I looked for the pressure that gives ZnSnO3 (R32) a lattice parameter c of 14.2419 Å, allowing 0.0100 Å either way. The calculations use rigid-ion Morse in LAMMPS. The available runs cover 0, 2.5, 5 and 7.5 GPa and nothing in between.

My first calculation is at 0 GPa. It gives 14.3774 Å. With the value too high, I used what is known from physics: pressure usually shortens the lattice parameters. That pointed me to 5 GPa, and the run gave 14.2412 Å. That is close enough, so no further runs were needed.